The question is which of 15 crystals that contain bismuth has a formation energy of -0.94 eV/atom, within 0.10 eV/atom. The formation energy is calculated for one candidate at a time with LDA in VASP.

From earlier calculations, the volume per atom of the candidates is as follows.

```
candidate    structure  volume per atom (Å³)
Bi2SbSe3         P-3m1                25.840
MgSnBi2O6           R3                12.828
InBi              Pmmn                28.199
AgBiO2            R-3m                17.656
GaBiO3             R3c                11.672
LaAl2BiO6          R32                10.512
Tl2SnBiAsS6         P3                25.004
BiP6              C2/m                18.232
BiSbTeSe2          R3m                28.030
GaInBi2O6        P-3m1                14.343
Cd3BiAs2P        P-6m2                28.934
In2AgBi         P4/mmm                23.407
Al2BiAs           P3m1                26.622
La2AlBiO6       P4/mmm                13.419
BaMg2Bi2         P-3m1                32.512
```

For crystals that contain bismuth, previous calculations indicate that the formation energy is mostly higher where the volume per atom is larger. The candidates are selected on this basis.

The search begins with InBi. Its formation energy is -0.01 eV/atom. Too high a result calls for a smaller volume per atom. The candidate In2AgBi, at 23.407 Å³, gives 0.04 eV/atom. Against the expected tendency, In2AgBi lies further from the target than the previous candidate. The volume per atom is thus not the only factor, and the search goes on. Since the value is too high, the search moves to a smaller volume per atom and takes AgBiO2 (17.656 Å³), which yields -0.94 eV/atom. The crystal sought has thereby been found, after three runs in total.